Which pressure gives ScGe2SbTe5 (P3m1) a band gap of 0.27 eV, within 0.01 eV? Runs with rev-vdW-DF2 in Quantum ESPRESSO 7.5 are used to find it. Runs are available only at 0, 0.5, 1 and 2 GPa.

The search starts at 0 GPa. The result is 0.38 eV. The starting setting was the most extreme one available. Its value exceeded the target. Settings on the far side do not exist, so the search moved the other way. With 1 GPa, the value is 0.31 eV.

From a straight line through the last two runs, the target lies at about 1.57 GPa. At 2 GPa, the nearest setting, the result is 0.25 eV. The search ends without a match. The target of 0.27 eV falls between the results for 1 GPa and 2 GPa. These are adjacent settings. Neither is within the tolerance. 2 GPa comes closest, at 0.25 eV. Interpolating linearly gives about 1.67 GPa.